The minimum direct gap of Mo2Te3Se (P-6m2) depends on the biaxial strain in the (0001) plane. Using PBE in GPAW, we search for the setting that brings it to 0.58 eV, within 0.01 eV. All structures were first relaxed with rev-vdW-DF2, and the calculations were then performed on them. Each run must use one of the following settings: -1, -0.5, 0, +0.5 and +1 %.

We begin at +0.5 % and obtain 0.53 eV. The result falls short of the target. With only one run, the direction is not yet known, so −0.5 % is tried next, giving 0.62 eV. A linear estimate from the last two runs places the target near −0.06 %. We therefore run at 0 %, the closest setting available, and obtain 0.58 eV. This agrees with the target of 0.58 eV within the tolerance, which concludes the search after three runs.

The following table records each of the preceding runs, arranged in the order in which they were made.

| strain (%) | minimum direct gap (eV) |
|---|---|
| 0.5 | 0.53 |
| −0.5 | 0.62 |
| 0 | 0.58 |